The target is a minimum optical phonon frequency of 128 cm⁻¹, within 3 cm⁻¹. The candidates are 8 crystals that contain aluminium. They are calculated one after the other with PBEsol in GPAW. Earlier calculations give the volume per atom for each candidate. The values are listed below.

```
candidate,structure,volume per atom (Å³)
Al4CuRu,P4/mmm,16.4
Al2Cu,P-3m1,14.4
Al2BAs3,I-4m2,19.7
AlCuIr,Pmmm,15.8
Al3As2P,P3m1,22.1
ZnAl,WC type,15.4
AlBAsN,R3m,12.4
AlGaNiRu,P4mm,12.7
```

The choice is guided by earlier results. For crystals that contain aluminium, a larger volume per atom mostly means a lower minimum optical phonon frequency.

For the first candidate, Al2Cu, the minimum optical phonon frequency is 159 cm⁻¹. Since the result is too high, the next choice is Al4CuRu, with a larger volume per atom of 16.4 Å³. The calculation gives 127 cm⁻¹. Its result meets the target of 128 cm⁻¹. This crystal is the answer.